Calculations with PBEsol in Quantum ESPRESSO were used to determine the biaxial strain in the (100) plane at which the strain normal to the plane of MgZnO2 (P-4m2) reaches -0.781 %, within 0.100 %. No settings other than -1.6, -0.8, +0.8 and +1.6 % were considered in the calculations.

The first run, at -0.8 %, gives 0.649 %.

The next run used +1.6 %, which gave -1.423 %. This setting was chosen on the side indicated by physics, since a crystal that is stretched in a plane usually gets thinner across it and the preceding value was too high.

The target is estimated at about +0.86 % by a straight line through the two latest runs. The nearest setting that can be used is +0.8 %, and it gives -0.780 %.

The deviation from the target is within the tolerance. The search was therefore closed.